Task: find the pressure at which the density of Sb (Pm-3m) reaches 6.91 g/cm³, within 0.01 g/cm³. Calculations with PBE in ABINIT answer this. At 0, 0.5, 1 and 1.5 GPa a run is possible, and at no other setting.

A first calculation at 0 GPa returns 6.74 g/cm³.

Because pressure raises the density, a value that is too low calls for a move toward 1 GPa. There the result is 6.86 g/cm³.

The last two results, joined by a straight line, point to about 1.42 GPa. At 1.5 GPa, the closest setting, the value is 6.91 g/cm³.

Close enough to 6.91 g/cm³. The search stops after three runs.